## Screening crystals of space group Pa-3 by band gap

Among 9 crystals of space group Pa-3, we looked for one with a band gap of 3.32 eV, allowing 0.10 eV, and evaluated the candidates one by one with r2SCAN+rVV10 in the unnamed plane-wave code.

For each candidate the mean nearest-neighbour distance is already known from earlier calculations:

| candidate | mean nearest-neighbour distance (Å) |
|---|---|
| CS2 | 1.552 |
| VTe2 | 2.807 |
| Te2C | 1.905 |
| Se2C | 1.692 |
| NiSe2 | 2.446 |
| CO2 | 1.160 |
| TaSe2 | 2.602 |
| MoSe2 | 2.593 |
| ZrTe2 | 2.924 |

For crystals of space group Pa-3, earlier results show a smaller band gap mostly where the mean nearest-neighbour distance is larger, so this trend guides the search.

For NiSe2, the first candidate, the band gap is 0.00 eV. The value is below the target, and the next candidate therefore has a smaller mean nearest-neighbour distance. For Se2C, with 1.692 Å, the result is 2.61 eV. A linear estimate from the last two results points to a mean nearest-neighbour distance of about 1.487 Å. Among those left, CS2 (1.552 Å) is closest, with a result of 3.37 eV. With this the target of 3.32 eV is met within the tolerance, and this crystal is the answer.